The task is to find which of 16 crystals that contain vanadium has a formation energy of -2.066 eV/atom, within 0.080 eV/atom. The formation energy is calculated one candidate at a time with LDA in SIESTA. The table below lists the volume per atom for each candidate, as known from earlier calculations.

| candidate | structure | volume per atom (Å³) |
|---|---|---|
| NbVSe4 | P-6m2 | 20.08 |
| V13Cu3 | P4/mmm | 12.36 |
| TaV3C4 | P-6m2 | 10.90 |
| NbVC | P2/m | 12.01 |
| VW2N3 | R32 | 9.41 |
| NbVIr2O8 | Pmmm | 10.44 |
| NbVC | P3m1 | 12.08 |
| VMoGe4 | Pmc2_1 | 15.01 |
| Ti2NbVO8 | Pmmm | 10.35 |
| VPBr | P-6m2 | 17.03 |
| ZrTi3V2N6 | Pmm2 | 9.34 |
| Nb2V2MoC5 | R-3m | 9.86 |
| VRh | P4/mmm | 12.94 |
| NbVBC | R3m | 10.19 |
| TiVW | Imma | 15.26 |
| ZrVW | Imma | 16.73 |

The choice is guided by earlier results for crystals that contain vanadium: in those, a larger volume per atom mostly came with a higher formation energy.

1. I started with TiVW, which gives 0.018 eV/atom.
2. Too high, so the next choice is a crystal whose volume per atom is smaller. That is ZrTi3V2N6, at 9.34 Å³, and it comes out at -2.097 eV/atom.

That is close enough to -2.066 eV/atom, so the search stops with this crystal.